A target band gap of 2.88 eV for Ba2ScTaO6 (Pmm2), within 0.02 eV, is approached by varying the strain along [100] under uniaxial stress, with each run computed using B3LYP in VASP. The geometries used here were obtained from an earlier relaxation with r2SCAN. No settings other than -3, -1.5, 0, +1.5 and +3 % were available for the calculations.

The search is started at 0 %, where 2.98 eV is obtained. A value above the target is obtained, so a second point is required to establish the trend. At +3 %, 2.84 eV results.

A straight line through the last two runs reaches the target at about +2.1 %. The nearest available setting, +1.5 %, gives 2.89 eV. This result is within the tolerance, so the search was concluded.